### Finding a crystal with a set refractive index among crystals of three elements

The search covers 9 crystals of three elements. Target: a refractive index of 2.185, within 0.040. Each candidate is calculated in turn, with PBEsol in VASP.

The table lists the band gap for each candidate. The values come from earlier calculations.

```json
[
  {"candidate": "Be2TeSe (I-42d)", "band gap (eV)": 2.0},
  {"candidate": "RbCdBr3 (P6_3/mmc)", "band gap (eV)": 2.7},
  {"candidate": "Na4Br3Cl (Pm-3m)", "band gap (eV)": 4.3},
  {"candidate": "Hf3TiO8 (P-43m)", "band gap (eV)": 3.4},
  {"candidate": "Mg2TeSe (Cm)", "band gap (eV)": 2.0},
  {"candidate": "Na2LiF3 (Immm)", "band gap (eV)": 6.6},
  {"candidate": "K2PdCl4 (P4/mmm)", "band gap (eV)": 1.5},
  {"candidate": "Si2SnC3 (P6_3mc)", "band gap (eV)": 0.9},
  {"candidate": "Mg4Se3S (P-6m2)", "band gap (eV)": 2.2}
]
```

Earlier results for crystals of three elements show a trend. Those with a larger band gap mostly have a lower refractive index. This guides the choice.

1. Candidate one is Na2LiF3. Result: 1.393.
2. Too low. Hf3TiO8, with a smaller band gap of 3.4 eV, comes next. It yields 2.354.
3. By a linear estimate, the target lies near a band gap of 4.0 eV. The next candidate is Na4Br3Cl (4.3 eV), the closest left. It gives 1.687.

The target of 2.185 was not reached. The results point to a band gap between 3.4 eV and 4.3 eV for the wanted crystal. This follows from the rule that guided the search. No untried candidate has a band gap in that window. The best result was 2.354, for Hf3TiO8.